Out of 9 crystals that contain tantalum, the aim was to find one with a density of 5.949 g/cm³, allowing 0.100 g/cm³. Candidates were calculated one after another with MACE-MPA-0+D3(BJ) in MACE.

The table below listed the candidates with their mean atomic mass, which was known before the search began.

```json
[
  {"candidate": "CaTaSbO6 (F-43m)", "mean atomic mass (u)": 48.75},
  {"candidate": "Sc2TaNbO8 (Cm)", "mean atomic mass (u)": 40.98},
  {"candidate": "Cs2TaNbO6 (P4/mmm)", "mean atomic mass (u)": 63.57},
  {"candidate": "K2TaNbO6 (R3m)", "mean atomic mass (u)": 44.80},
  {"candidate": "Ca2TaAlO6 (P4/mmm)", "mean atomic mass (u)": 38.41},
  {"candidate": "LuYTa2O8 (P2)", "mean atomic mass (u)": 62.81},
  {"candidate": "TaNbP2O8 (Immm)", "mean atomic mass (u)": 38.65},
  {"candidate": "YTaO4 (C2/c)", "mean atomic mass (u)": 55.64},
  {"candidate": "Sc6TaNbO14 (C2)", "mean atomic mass (u)": 34.89}
]
```

For crystals that contain tantalum, earlier results indicated that a higher mean atomic mass mostly went with a higher density. We used this to choose among the candidates.

For the first candidate, LuYTa2O8, the calculation gave 8.608 g/cm³.

Since the last result was too high, a candidate with a lower mean atomic mass was taken. For Sc2TaNbO8 (40.98 u), 4.890 g/cm³ was obtained.

Treating the last two results as lying on a straight line suggested a mean atomic mass of about 47.20 u, so CaTaSbO6, with 48.75 u, was calculated next, yielding 5.969 g/cm³.

With the value inside the tolerance around the target of 5.949 g/cm³, this crystal was the answer, found after three runs.